**Which of the crystals of space group R-3 has the target minimum direct gap?**

This search covers 11 crystals of space group R-3. The goal is a minimum direct gap of 4.02 eV within 0.20 eV, and we calculate candidates one at a time using PBE0@PBE in GPAW. We took structures that had already been relaxed with r2SCAN.

Below is the mean atomic mass for all candidates, known before the search starts.

```
candidate	mean atomic mass (u)
LiAsF6	24
Ba3WO6	69
RbAsF6	34
Mg6TeSeO12	27
TlSbO3	75
TaSn2BiO6	72
ZnSiO3	28
Sr2TaBiO6	66
Mg6TeSO12	25
KSbO3	42
ZnSnO3	46
```

Among crystals of space group R-3, a higher mean atomic mass has mostly gone with a smaller minimum direct gap in earlier results. We use that to guide the choice. Our first calculation is for Mg6TeSeO12 and gives 5.65 eV. Being too high, this points towards a higher mean atomic mass. The candidate ZnSnO3, with a mean atomic mass of 46 u, gives 4.16 eV. This is the crystal we were looking for, so the search stops here.